Searching films that contain antimony for a wanted ionisation energy

Our candidates are 13 films that contain antimony. The goal is an ionisation energy of 4.816 eV, within 0.020 eV. Each calculation uses PBEsol in VASP and covers one crystal.

Here is the mean nearest-neighbour distance of each candidate, as found in earlier calculations.

```
candidate        crystal structure    film  mean nearest-neighbour distance (Å)
Ga5SbAs4(010)                   Cm   4.1 Å                                 2.42
Al3SbAsP(010)                   Cm   6.1 Å                                 2.42
Ga2SbAs(11-20)                 R3m   6.3 Å                                 2.50
AlGaSbAs(11-20)               P3m1   8.3 Å                                 2.48
In5SbAs4(11-20)                R3m   6.6 Å                                 2.65
Al2CdSnSb4(010)                 Cm  11.2 Å                                 2.69
In6Sb2AsP3(010)                 Cm  19.5 Å                                 2.59
AlGa2SbAs2(100)               Imm2   8.3 Å                                 2.48
AlBSb2(11-20)                  R3m   4.0 Å                                 2.31
In3SbAs2(11-20)               P3m1   6.6 Å                                 2.67
Ga5Sb4As(010)                   Cm   8.5 Å                                 2.56
AlIn2Sb3(010)                 Imm2   6.8 Å                                 2.74
In2SbAs(11-20)                 R3m   8.9 Å                                 2.68
```

Among films that contain antimony, a larger mean nearest-neighbour distance mostly goes with a lower ionisation energy, according to earlier results. That helps us pick the next candidate.

First candidate: AlIn2Sb3(010). Its ionisation energy is 4.701 eV. This is too low, so we go to a crystal with a smaller mean nearest-neighbour distance. That is In3SbAs2(11-20), with 2.67 Å. Its result is 4.821 eV. The search is over after two runs: this crystal is the one we were looking for.